This search covers 8 crystals of space group Pmn2_1. The target is a maximum zone-centre phonon frequency without LO shift of 683.03 cm⁻¹, within 10.00 cm⁻¹. We run PET-OMat-S in UPET for one candidate at a time. The table below shows the volume per atom for each candidate. These values come from earlier calculations.

```
candidate  volume per atom (Å³)
NbCo2ReP2                12.386
NiAuSi2                  15.080
NiPdGe                   13.837
Co2TeC                   13.489
CaPbH4                   13.115
CoCu2AuP2                14.328
MgAu2SiS4                23.443
V3O2F4                   12.116
```

Among crystals of space group Pmn2_1, the maximum zone-centre phonon frequency without LO shift is mostly lower where the volume per atom is larger. This is known from earlier results. We choose candidates with it in mind.

The first candidate is CoCu2AuP2. The calculation gives 380.22 cm⁻¹. The value is below the target. So the next crystal should have a smaller volume per atom. V3O2F4 has 12.116 Å³, and it gives 684.37 cm⁻¹. This value is close enough to 683.03 cm⁻¹. We have found our crystal.